# Finding a crystal with a set formation energy among crystals that contain lanthanum

Task: among 16 crystals that contain lanthanum, find one with a formation energy of -0.94 eV/atom ± 0.10 eV/atom. Each candidate is calculated separately with PBEsol in the unnamed code. For every candidate, the volume per atom is already available from previous calculations and is listed below.

| candidate | structure | volume per atom (Å³) |
|---|---|---|
| LaSc2S4Br | P4/mmm | 28.562 |
| LaTiO3 | I4/mcm | 11.928 |
| LaTaSn2O6 | Pmm2 | 16.598 |
| La2MnCdO6 | R-3 | 12.677 |
| La2ScInO6 | R-3 | 13.468 |
| LaPd2Ge2 | I4/mmm | 18.954 |
| LaYCu2Sb4 | P4mm | 22.962 |
| LaTbFe4 | F-43m | 15.382 |
| LaTaO4 | P-4m2 | 12.298 |
| LaMg2TaO6 | C2/m | 13.358 |
| LaAl2GaO6 | R3 | 10.382 |
| LaAl2FeO6 | I-42m | 9.984 |
| Na2La2Zr3O10 | I4/mmm | 14.409 |
| La2AuPt3SiSn3 | P1 | 21.781 |
| LaScTa2O8 | Cm | 13.277 |
| La2TiZnO6 | Fm-3m | 11.938 |

Earlier results for crystals that contain lanthanum show that those with a larger volume per atom mostly have a higher formation energy. This guides the choice of candidates.

1. Starting with LaYCu2Sb4, the formation energy comes out at -0.71 eV/atom.
2. Too high, so next comes a crystal with a smaller volume per atom: La2AuPt3SiSn3, at 21.781 Å³. It gives -0.81 eV/atom.
3. A straight line through the last two results gives a target volume per atom of about 20.246 Å³. LaPd2Ge2, at 18.954 Å³, is the closest one left and yields -0.89 eV/atom.

This crystal is the one sought, and the search ends here.